Adjusting share of Se replaced by S to reach a target band gap for ZrHfSe4 (single layer)

The task is to find the share of Se replaced by S at which ZrHfSe4 (single layer) has a band gap of 2.000 eV, to within 0.040 eV. I use HSE06 in VASP for the runs. The crystal structures used here had been relaxed beforehand with PBE. The available settings are 0, 37.5, 62.5, 75 and 100 %. I cannot run the calculation at any other value.

The first run, at 62.5 %, gives 1.535 eV. Too low so far. I need a second point to see the direction, and the run at 37.5 % gives 1.394 eV.

That moved away from the target. I turn around and try 100 %, which gives 2.025 eV. The value is within the tolerance, which completes the search in three runs. By interpolation between runs, the setting for exactly 2.000 eV is about 98.1 %.